In search of the right pressure: the volume per atom of ZrMoS5 (Pm)

Calculations with GFN1-xTB, performed in tblite, are used to locate the pressure at which ZrMoS5 (Pm) has a volume per atom of 20.6 Å³, within 0.2 Å³. Calculations are available only at the following settings: 0, 2, 4 and 6 GPa.

At 0 GPa, the starting point, the calculation returns 25.2 Å³. It is well established that pressure lowers the volume per atom. As the current result was too high, the setting 4 GPa was the sensible next choice, and it returned 21.5 Å³. That moved in the right direction, though not sufficiently. Continuing to 6 GPa yields 20.7 Å³. This meets the target within the tolerance, and three runs were needed in all.